Target: a lattice parameter a of 4.66 Å, within 0.10 Å. Candidates: 11 crystals with the rock-salt structure. Each is calculated in turn with PBEsol in Quantum ESPRESSO 7.5.

The table lists the known mean atomic mass of each candidate.

| candidate | mean atomic mass (u) |
|---|---|
| NbP | 61.94 |
| CrC | 32.00 |
| ScS | 38.51 |
| TlBr | 142.14 |
| TlI | 165.64 |
| ZrSb | 106.49 |
| MnSe | 66.95 |
| HfC | 95.25 |
| SnO | 67.35 |
| ScC | 28.48 |
| VO | 33.47 |

For crystals with the rock-salt structure, earlier results link the mean atomic mass to the lattice parameter a. A higher mean atomic mass mostly means a larger lattice parameter a. Candidates are chosen accordingly.

1. NbP is calculated first. It gives 5.02 Å.
2. Since the value is too high, ScS follows. Its mean atomic mass of 38.51 u is lower. The calculation gives 5.14 Å.
3. The step to ScS went the wrong way. The mean atomic mass is therefore not the only factor. Since the value is too high, ScC follows. Its mean atomic mass of 28.48 u is lower. The calculation gives 4.63 Å.

This is the crystal looked for. The search concludes.